The target is a shear modulus of 17 GPa, within 1 GPa, among 9 crystals that contain antimony. Calculations with PET-OMat-S+D3(BJ) in UPET were done for one candidate at a time.

The following table shows the mean nearest-neighbour distance of each candidate, which was obtained in earlier calculations.

```
candidate,structure,mean nearest-neighbour distance (Å)
GaAlSb2,R3m,2.6580
Cs5Sr2BiSb2,I4mm,3.7217
In4Sb4Te10SeS,P1,2.8737
Ba4Sb2O,I4/mmm,3.0135
BiSb3Te3S3,R3m,2.8441
Al4SbAsP2,Pm,2.4116
Al2GaInSbAsP2,Cm,2.4573
InAlSb2,P-4m2,2.7167
Al2Ga4Sb3As3,P3m1,2.5193
```

Among crystals that contain antimony, previous results show that the shear modulus is mostly lower where the mean nearest-neighbour distance is larger, so the choice was guided by the mean nearest-neighbour distance. The calculation for Al2GaInSbAsP2, the first candidate, gives 28 GPa. The value is above the target, so the next candidate has a larger mean nearest-neighbour distance. This is In4Sb4Te10SeS (2.8737 Å), which gives 11 GPa. Based on a straight line through the last two results, the mean nearest-neighbour distance needed is about 2.7267 Å. The closest remaining candidate is InAlSb2 (2.7167 Å), giving 22 GPa. The last two results give a linear estimate of about 2.7881 Å for the mean nearest-neighbour distance. Among those left, BiSb3Te3S3 comes nearest at 2.8441 Å, and its result is 14 GPa. The search therefore ended without a match. On the basis of the results so far and the rule guiding the search, the crystal being sought should have a mean nearest-neighbour distance between 2.7167 Å and 2.8441 Å, yet none of the untried candidates falls within that range. The closest result was that of BiSb3Te3S3, at 14 GPa.